Finding the pressure at which LiInO2 (P4/mmm) reaches a target lattice parameter a

Calculations with rev-vdW-DF2 in VASP were used to determine the pressure at which LiInO2 (P4/mmm) attains a lattice parameter a of 3.6615 Å, within 0.0060 Å. Within this study, runs can be made at 0, 5, 10, 15 and 20 GPa and at no other setting.

The first run, at 15 GPa, gives 3.6739 Å.

At this stage the result was too high. It is known that pressure usually shortens the lattice parameters, so 20 GPa was chosen next, giving 3.6460 Å. No setting reached the target of 3.6615 Å. The neighbouring settings 15 GPa and 20 GPa bracket it, but neither result lies within the tolerance. The closest is 15 GPa, with 3.6739 Å, and linear interpolation between the two results places the target at about 17.2 GPa.